Search over biaxial strain in the (010) plane for a target band gap in MgCd3Te4 (Cm)

Objective: a band gap of 1.175 eV ± 0.006 eV for MgCd3Te4 (Cm), reached by adjusting the biaxial strain in the (010) plane. Method: PBE+D3(BJ), run in VASP. The crystal structures were relaxed with PBEsol beforehand. The available settings are limited to -1.2, 0, +1.2 and +2.4 %, and no runs are possible in between.

Run 1 at 0 %: 1.162 eV. Below target. A run at +2.4 % is added to determine the direction and returns 0.915 eV. The value moved away from the target, so -1.2 %, on the opposite side, is run next. Result: 1.176 eV. The search ends here, since the result is close enough to the target. Total: three runs.